Goal: an ionisation energy of 5.611 eV, to within 0.040 eV. The candidates are 12 films that contain cadmium. r2SCAN calculations in VASP 6.6.1 are run for one at a time.

From earlier calculations, we already have the band gap for each candidate:

```
candidate         crystal structure    film  band gap (eV)
CdHg4Te5(100)                 I-4m2   9.2 Å          0.972
Cd5TeSe2S2(100)               I-4m2   4.3 Å          1.885
MgCd5SeS5(10-10)               P31m  18.6 Å          2.104
Cd2TeSe(110)                 Pmn2_1   8.0 Å          1.303
BeCd4Te3Se2(010)                 Cm   8.6 Å          2.016
CdAg2SiS4(100)                I-42m  11.0 Å          1.407
V2CdO6(010)                    C2/m   7.2 Å          3.111
CdHgTeS(11-20)                  R3m   4.4 Å          2.048
CdZnS2(11-20)                  P3m1   3.9 Å          3.100
Cd3SeS2(110)                 Cmc2_1  18.8 Å          1.771
ZnCdTe2(100)                 Pmn2_1   4.5 Å          2.840
ZnCd2SeS2(100)                I-4m2   6.1 Å          1.938
```

Among films that contain cadmium, a larger band gap mostly goes with a higher ionisation energy. Earlier results show this. We use it to pick the next candidate. For ZnCdTe2(100), the first candidate, the calculation gives 5.829 eV. Too high. We move to a smaller band gap and pick MgCd5SeS5(10-10) (2.104 eV). The result is 6.316 eV. For MgCd5SeS5(10-10), the value went the wrong way. So band gap alone does not decide the result. We continue. Next, with a smaller band gap: CdAg2SiS4(100) (1.407 eV), giving 6.326 eV. The result for CdAg2SiS4(100) moved away from the target. The rule of thumb failed here. Band gap is not all that counts. The search goes on. Since the value is too high, a smaller band gap is needed. CdHg4Te5(100) has 0.972 eV and gives 5.194 eV. A straight line through the last two results puts the target at a band gap of about 1.132 eV. Of those left, Cd2TeSe(110) comes nearest, at 1.303 eV. It gives 5.624 eV. The result matches 5.611 eV within the tolerance. The search among the crystals stops here.